**The biaxial strain in the (110) plane that gives Cs2SiCl2F4 (I4/mmm) a chosen mean nearest-neighbour distance**

We seek the biaxial strain in the (110) plane for which the mean nearest-neighbour distance of Cs2SiCl2F4 (I4/mmm) equals 2.1782 Å within 0.0001 Å. The calculations are done with r2SCAN using VASP. Runs were possible only at the settings -1, -0.5, 0, +0.5 and +1 %.

At -0.5 %, the calculation yields 2.1738 Å.

The result so far is too low. It is known that stretching a crystal usually moves its atoms apart. The next run therefore uses +0.5 %. It gives 2.1778 Å.

The result moved toward the target but fell short. We continue to +1 %. This gives 2.1784 Å.

The settings +0.5 % and +1 % are neighbours, and their results bracket the target of 2.1782 Å. Both results miss the tolerance. The closest result, 2.1784 Å, comes from +1 %. Interpolating linearly between the two gives an estimate of about +0.83 %.